In-plane Young's modulus of BN (single layer) as a function of share of B replaced by Al

Runs with LDA in CP2K 2026.2 are used to find the share of B replaced by Al at which BN (single layer) reaches an in-plane Young's modulus of 155.61 N/m. A deviation of up to 6.00 N/m is accepted. The settings available for runs are 0, 25, 50, 75 and 100 %, and no others.

A run at 25 % comes first. It gives 192.25 N/m.

Too high so far. To find the direction, we try 50 %. The result is 154.49 N/m.

The tolerance is met, so the search ends. It took two runs in total.

An interpolation between the runs puts exactly 155.61 N/m at roughly 49.3 %.